# Screening crystals that contain indium for a given band gap

The aim is to find, among 12 crystals that contain indium, a crystal whose band gap is 3.0 eV to within 0.1 eV. The band gap was computed with HSEsol in VASP, one candidate at a time. The crystal structures used here had been relaxed beforehand with PBEsol. Before the search, the mean atomic mass of each candidate was already available. It is listed below.

```
candidate            mean atomic mass (u)
In6S7 (P2_1/m)                       70.3
InB3As4 (P-43m)                      55.9
GaInAsP (R3m)                        72.6
YScIn2N4 (R-3m)                      52.4
Ga2In4As3P3 (Cm)                     76.4
Sc2GaInSi4O14 (C2)                   27.8
Al6InSb5As2 (Imm2)                   74.0
Lu2GaInO6 (P-6m2)                    63.0
VInC2 (R3m)                          47.4
Ga3InO6 (R3)                         42.0
GaInN2 (P3m1)                        53.1
YSc3Ga3In2N9 (P31m)                  43.8
```

The choice is guided by earlier results for crystals that contain indium: those with a higher mean atomic mass mostly have a smaller band gap.

The first candidate is In6S7, whose band gap comes out as 0.6 eV. The result falls short of the target, which points to a crystal with a lower mean atomic mass. For VInC2, with 47.4 u, the value is 1.2 eV. The value lies below the target. A crystal with a lower mean atomic mass is therefore next: Sc2GaInSi4O14, whose mean atomic mass is 27.8 u. It gives 5.7 eV. A linear estimate from the last two results places the target near a mean atomic mass of 39.6 u. The closest remaining candidate is Ga3InO6, at 42.0 u, which gives 3.8 eV. From the last two results, a straight line suggests a mean atomic mass of about 48.0 u. The nearest candidate still available is YSc3Ga3In2N9, with 43.8 u, and its result is 3.0 eV. This crystal therefore meets the requirement, and no further candidates need to be calculated.